What thickness of a film with (001) faces brings the work function of PtRu2 (Immm) to 4.246 eV? We accept anything within 0.006 eV and find it with PBE calculations in the unnamed code. Keep in mind that runs are possible only at 4.1, 8.3, 12.4 and 16.5 Å, and at no other setting.

A first run at 12.4 Å gives 4.317 eV. The result is too high, and we need a second point to know which way to move. At 16.5 Å we get 4.358 eV. Wrong direction. We turn around and try 4.1 Å, which gives 4.247 eV. That is within the tolerance, and the search stops after three runs.